The task is to find the pressure at which Ta2Si (I4/mcm) has a change in volume per atom of -1.736 %, within 0.200 %. Calculations with r2SCAN, run in the unnamed plane-wave code, provide the answer. The available runs cover 4, 8, 12 and 16 GPa and nothing in between.

A first run at 16 GPa returns -5.990 %.

The search began at one boundary of the settings, where the value proved too low. Moving to the only side left, it tries 8 GPa and finds -3.221 %.

The last two results, joined by a straight line, suggest about 3.7 GPa. At 4 GPa, the nearest setting on offer, the value is -1.673 %.

With the target reached within the tolerance, no further runs are needed. In total the search took three runs.